## A survey of crystals of four elements in search of a wanted formation energy

Suppose we need a crystal with a formation energy of -2.817 eV/atom, within 0.090 eV/atom, from a set of 9 crystals of four elements. Calculations with PBEsol in VASP 6.6.1 are done for one candidate after another.

Earlier calculations provide the mean nearest-neighbour distance of each candidate, and we list these values here.

| candidate | mean nearest-neighbour distance (Å) |
|---|---|
| Mg2Ga3InO8 (R-3m) | 2.0045 |
| Mg2In2HgPb (Pm) | 3.0686 |
| MnNi3PdPt3 (P4mm) | 2.5347 |
| HfSiGe2O8 (C2/m) | 1.8475 |
| Ta3NbWC5 (Imm2) | 2.2044 |
| Sn2Pb4Bi2O13 (Imm2) | 2.1419 |
| InCuAgAu (P4/mmm) | 2.7500 |
| MgZnNF (P3m1) | 1.9392 |
| Sr3Si6N2O12 (P-3) | 1.7639 |

In earlier results for crystals of four elements, the mean nearest-neighbour distance and the formation energy mostly rise together, those with a larger mean nearest-neighbour distance having a higher formation energy. We follow this trend in choosing.

A first calculation for MgZnNF yields a formation energy of -1.070 eV/atom.

The value lies above the target, so the next candidate should have a smaller mean nearest-neighbour distance. We choose Sr3Si6N2O12 (1.7639 Å) and obtain -2.762 eV/atom.

That settles the search: this crystal is the one that was looked for.